The target is a film height of 3.400 Å for AlGaIn2Se6 (single layer), with a tolerance of 0.030 Å. The setting to be varied is the biaxial strain in its plane. All runs use PBEsol in GPAW. Calculations are available only at the following settings: 0, +1.5, +3 and +6 %.

The first run, at 0 %, gives 3.731 Å. The value from the first run is too high. That run used the outermost setting, so nothing lies further in that direction. We therefore turn to +1.5 %, and obtain 3.569 Å. A straight line through the last two runs reaches the target at about +3.1 %. The nearest available setting is +3 %. It gives 3.394 Å. This lies within the tolerance of the target, so the search ends.